The aim is to find, among 12 crystals that contain cadmium, a crystal with a band gap of 3.599 eV, accepted within 0.100 eV. Each candidate is calculated separately with HSE06@PBE, using GPAW 26.7.0. The calculations start from structures that were relaxed earlier with PBE. The following table gives the mean atomic mass of every candidate, which is known in advance.

| candidate | mean atomic mass (u) |
|---|---|
| Tl2CdSnTe4 (I-42m) | 144 |
| CdAs2O6 (P-31m) | 40 |
| MgZn2CdO4 (Amm2) | 41 |
| Mg2Cd3HgTe6 (Cm) | 113 |
| Cd5Pb3Te8 (Cm) | 138 |
| CdS (wurtzite) | 72 |
| HfCdO3 (R32) | 68 |
| Cd4Te2SeS (Pmm2) | 102 |
| Cs2CdPbBr3Cl3 (Cmmm) | 93 |
| Zn3CdSe4 (Pmm2) | 78 |
| ZnCd2TeSeS (Pmn2_1) | 88 |
| RbKCd2F6 (Fm-3m) | 46 |

Among crystals that contain cadmium, a higher mean atomic mass has mostly gone with a smaller band gap in earlier results. This trend guides the choice of candidates. The search begins with Zn3CdSe4, which gives 1.774 eV. The result is below the target. The search therefore moves to a crystal with a lower mean atomic mass, CdAs2O6 (40 u), which gives 3.624 eV. With 3.624 eV, CdAs2O6 meets the target, and no further candidates need to be calculated.